The search looks among 12 crystals that contain calcium for one with a formation energy of -2.46 eV/atom, to within 0.10 eV/atom. Candidates are calculated one after the other with PBEsol in VASP.

The mean atomic mass of each candidate is already known and is listed below:

```
candidate,mean atomic mass (u)
CaCdSi2O6 (C2/c),30.5
CaLa2HfZn4 (R-3m),94.7
CaH2CClO3 (C2/m),17.2
CaSnB2O6 (R-3),27.6
SrCa2F6 (P-3m1),31.3
CaCO3 (Pnma),20.0
SrCa (CsCl type),63.8
Ca4CCl4 (I4/mmm),34.9
SrCaGe (Pnma),66.8
Ca2FeO3 (Immm),30.7
CaFeBrO2 (C2/m),41.6
CaSnBi2 (P4/mmm),144.2
```

The choice is guided by a trend seen in earlier results for crystals that contain calcium: those with a higher mean atomic mass mostly show a higher formation energy.

For the first candidate, CaCdSi2O6, the result is -2.64 eV/atom.

The result is below the target. The next candidate, Ca4CCl4, has a higher mean atomic mass of 34.9 u and gives -1.56 eV/atom.

That is too high, so a crystal with a lower mean atomic mass comes next: Ca2FeO3, whose mean atomic mass is 30.7 u. It gives -2.41 eV/atom.

Since the value is within the tolerance, this crystal is the answer, and no further crystals need to be checked.